We sought, among 15 crystals of space group Pm, a crystal with a band gap of 0.42 eV to within 0.09 eV. Candidates were calculated one after another with WC using GPAW. Prior to these calculations, the geometries were relaxed with PBE.

For all candidates, the mean atomic mass is known in advance, as listed below.

| candidate | mean atomic mass (u) |
|---|---|
| ZrHfSi2O8 | 37.82 |
| ZrHfTi2O8 | 41.12 |
| Zn3AlGaO6 | 35.35 |
| Al3InN4 | 31.47 |
| ZrHfGe2O8 | 45.25 |
| HfWO5 | 63.19 |
| SiGe | 50.36 |
| Cd3PbTe2Se2 | 119.70 |
| Si3Ge3N8 | 29.59 |
| Ni3PtSi4 | 60.44 |
| Zn6Al3GaO12 | 33.41 |
| Zr4PdPt3Si4 | 97.41 |
| MgZn2CdO4 | 41.43 |
| Pt4Si3Ge | 117.15 |
| AlGa5P6 | 46.79 |

For crystals of space group Pm, earlier results indicate that the band gap is mostly smaller where the mean atomic mass is higher. The search made use of this relation. The search started with ZrHfGe2O8, whose band gap comes out as 1.55 eV. The value lies above the target. The next candidate, HfWO5, has a higher mean atomic mass of 63.19 u and gives 0.35 eV. Thus HfWO5, with a result of 0.35 eV, fulfils the target of 0.42 eV.